Targeting a specified strain normal to the plane in LiO (P6_3/mmc) through control of biaxial strain in the (11-20) plane

At what biaxial strain in the (11-20) plane does LiO (P6_3/mmc) attain a strain normal to the plane of 1.21 %, to within 0.10 %? Calculations with PET-OMat-S in UPET 0.3.1 are used to answer this. Within this study, a crystal can be evaluated at -3, -1.5, +1.5 and +3 % only.

The search begins at +3 %, where the result is -1.20 %. The result up to this point is too low. Given that a crystal that is stretched in a plane usually gets thinner across it, the setting -1.5 % is examined next. It gives 0.57 %. The last two results, joined by a straight line, point to about -3.1 %. Calculation at the nearest available setting, -3 %, returns 1.23 %. This value satisfies the tolerance, and the search therefore ends.

The complete set of runs, arranged in the order in which they were made, is given in the table below.

| strain (%) | normal strain (%) |
|---|---|
| 3 | -1.20 |
| -1.5 | 0.57 |
| -3 | 1.23 |